Which strain along [010] under uniaxial stress gives Ga3InO6 (Cm) a minimum direct gap of 3.232 eV, within 0.006 eV? Runs with HSE06@PBE in GPAW 26.7.0 are used to find it. The crystal structures were relaxed with PBE before these calculations. Runs are available only at 0, +0.75, +1.5 and +2.25 %.

At +0.75 %, the first run gives 3.273 eV. The value is above the target. The direction is not yet known. A second run at 0 % gives 3.315 eV. From a straight line through the last two runs, the target lies at about +1.48 %. At +1.5 %, the nearest setting, the result is 3.231 eV. No further runs are needed. The tolerance is met.